For Fe2NiPt (Pmmm), the biaxial strain in the (010) plane is sought at which the strain normal to the plane comes to -0.870 %, within 0.200 %. Each run is a calculation with PBEsol in VASP. The set of settings at which calculations were possible is limited to -1.6, -0.8, +0.8 and +1.6 %.

Calculated at -0.8 %, the value is 0.847 %. Given that the present result is too high, and given that a crystal that is stretched in a plane usually gets thinner across it, the appropriate next setting is +0.8 %. It gives -0.880 %. Since this agrees with the target of -0.870 % to within the tolerance, the search concludes after two runs. An interpolation between the runs places the exact value of -0.870 % at approximately +0.791 %.